Selecting from films that contain aluminium by their band gap

Using PBE in Quantum ESPRESSO, we calculate the band gap of 9 films that contain aluminium one at a time until one comes to 0.85 eV, within 0.08 eV. The following table summarises what earlier calculations tell us about the mean nearest-neighbour distance of each candidate.

| candidate | crystal structure | film | mean nearest-neighbour distance (Å) |
|---|---|---|---|
| Sc2AlN3(001) | – | 14 Å, Al at the surface | 2.128 |
| TaAlRu2(110) | P4/mmm | 8.8 Å | 2.612 |
| Al2InN3(11-20) | P3m1 | 6.5 Å | 1.884 |
| Al2Ru(100) | I4/mmm | 7.9 Å | 2.575 |
| LaAlCu2O4(11-20) | – | 8 Å, Al at the surface | 1.928 |
| AlFeF5(100) | Immm | 3.6 Å | 1.803 |
| Al3Sn2(111) | – | 12 Å, Sn at the surface | 2.855 |
| LaAl4(100) | I4/mmm | 6.5 Å | 2.789 |
| AlInO3(010) | Cc | 6.1 Å | 1.797 |

Previous results for films that contain aluminium point to a simple trend, in which those with a larger mean nearest-neighbour distance mostly have a smaller band gap. The choice of candidates follows this trend.

We start with Al2Ru(100), which gives 0.00 eV. To bring the result up, we choose Sc2AlN3(001), whose mean nearest-neighbour distance is smaller at 2.128 Å. The calculation gives 0.24 eV. That is too low, so next comes a crystal with a smaller mean nearest-neighbour distance: AlFeF5(100), whose mean nearest-neighbour distance is 1.803 Å. It gives 0.55 eV. The result is below the target, so we pick a crystal with a smaller mean nearest-neighbour distance. AlInO3(010), at 1.797 Å, gives 2.03 eV. The results so far and the rule that guided the search indicate that the crystal we are after should have a mean nearest-neighbour distance between 1.797 Å and 1.803 Å. None of the untried candidates falls in that range, so the search ends here without a match. The closest result was that of AlFeF5(100), at 0.55 eV.